**Dependence of the mean nearest-neighbour distance of SnO2 (rutile) on the biaxial strain in the (100) plane**

Calculations with MACE-MPA-0, performed in MACE 0.3.16, are used to find the biaxial strain in the (100) plane at which SnO2 (rutile) has a mean nearest-neighbour distance of 2.0594 Å, allowing a deviation of 0.0020 Å. Calculations are available only at the settings -3, -1.5, 0, +1.5 and +3 %.

At 0 %, the first calculation yields 2.0861 Å. At this stage the value was too high. It is known that stretching a crystal usually moves its atoms apart. The search therefore turned to -1.5 %, and the result was 2.0722 Å. From the last two runs, a linear estimate puts the target at roughly -2.9 %. At -3 %, the nearest setting available, the result is 2.0598 Å. Since this value is within the tolerance of the target value, no further runs are needed.

The following table summarizes every run in the order in which it was performed.

| strain (%) | mean nearest-neighbour distance (Å) |
|---|---|
| 0 | 2.0861 |
| -1.5 | 2.0722 |
| -3 | 2.0598 |